## Finding a suitable band gap among crystals of space group Cm

Which of 11 crystals of space group Cm has a band gap of 0.349 eV, to within 0.040 eV? We calculate the band gap for one candidate at a time, using HSE06@PBE in GPAW 26.7.0. The crystal structures used here had already been relaxed with r2SCAN+D3(BJ), which is a different method.

For every candidate we already know the mean atomic mass, as shown in the following table.

\begin{tabular}{lr}
\hline
candidate & mean atomic mass (u) \\
\hline
In4Te2SeS & 103.19 \\
W4TeSe6S & 114.07 \\
BiSb3S6 & 76.66 \\
In4Se3S & 91.03 \\
W4Se7S & 110.02 \\
Sb4Te5Se & 120.40 \\
Ga3InTe2SeS & 86.28 \\
Mo4Se5S3 & 72.90 \\
In3TeSeS & 97.18 \\
Mo3TeSe5 & 90.03 \\
Nb2SeS3Br4 & 68.06 \\
\hline
\end{tabular}

In earlier results for crystals of space group Cm, the mean atomic mass and the band gap mostly move in opposite directions, with a higher mean atomic mass going with a smaller band gap. This tells us which candidate to pick.

We begin with In3TeSeS, which gives a band gap of 1.106 eV.

We are above the target, so we go to Sb4Te5Se, whose mean atomic mass is higher at 120.40 u. This gives 0.342 eV.

The result is near enough to 0.349 eV, and this crystal is the one we wanted.